Which of 9 crystals of space group P2/m has a band gap of 2.214 eV, within 0.040 eV? I calculated the band gap with B3LYP in VASP, one candidate at a time. For the structures I relied on a prior relaxation with PBEsol. For all candidates, the mean atomic mass was known beforehand. It is listed here.

```
candidate,mean atomic mass (u)
MgAlSe2I,67.23
MgInSe2I,84.79
YSc2InN4,43.71
LiCu7O4,42.98
NaCu7O4,44.32
MgGaSe2I,75.77
MgScSe2I,70.82
LuSc2InN4,54.47
Cu7AuO4,58.82
```

I relied on a trend seen in earlier results for crystals of space group P2/m: where the mean atomic mass is higher, the band gap mostly falls.

I started with LuSc2InN4, which gives 2.282 eV.

Too high, so I looked for a higher mean atomic mass and took Cu7AuO4 (58.82 u). The result is 2.229 eV.

So this is the crystal that the search was meant to find, reached after two runs.